## Finding the thickness of a film with (10-10) faces at which ZnSe (wurtzite) reaches a target minimum direct gap

For ZnSe (wurtzite), the aim is to find the thickness of a film with (10-10) faces at which the minimum direct gap comes to 2.666 eV, within 0.030 eV, using HSE06@PBE calculations in GPAW. Relaxed structures were taken from a prior step with PBEsol. Within this work, runs are possible at 3.4, 6.9, 10.3 and 13.8 Å and at no other settings.

Starting at 10.3 Å, the calculation gives 2.725 eV. Since the value is too high and one run alone cannot show the direction, a second run follows at 6.9 Å, giving 2.861 eV.

The last step went the wrong way, so the next run is at 13.8 Å, on the other side. It gives 2.645 eV. The tolerance is satisfied at this point, which concludes the search.